Which of 11 crystals of space group I-4m2 that contain germanium has a minimum direct gap of 0.557 eV, within 0.100 eV? We calculate the minimum direct gap for one candidate at a time with PBE in VASP 6.6.1. The table below shows the volume per atom of each candidate, as found in earlier calculations.

```
candidate    volume per atom (Å³)
Sc2GeS4                    20.826
La3Ge2N3O4                 12.980
HfGe2SnO8                  11.896
Ti3Pt3SiGe2                17.618
SiGe4                      23.047
Ti3NiPt2Ge3                17.018
Sc2GeSe4                   23.809
HfTiGe2O8                  11.349
Si9Ge                      20.720
ZrGeO4                     12.829
Sc2GeTe4                   29.396
```

In crystals of space group I-4m2 that contain germanium, a larger volume per atom tends to come with a smaller minimum direct gap. Earlier results show this, and it steers the next pick.

La3Ge2N3O4 is tried first. Its minimum direct gap is 0.920 eV. That is too high. So we take a crystal with a larger volume per atom: Ti3NiPt2Ge3, at 17.018 Å³. It gives 0.779 eV. A straight line through the last two results puts the target at a volume per atom of about 23.376 Å³. The closest remaining candidate is SiGe4, at 23.047 Å³. It gives 0.242 eV. Assuming a straight line through the last two results, the target lies at a volume per atom of about 19.510 Å³. We pick Si9Ge, whose volume per atom of 20.720 Å³ is closest, and get 0.545 eV. This crystal fits. No further candidate is needed.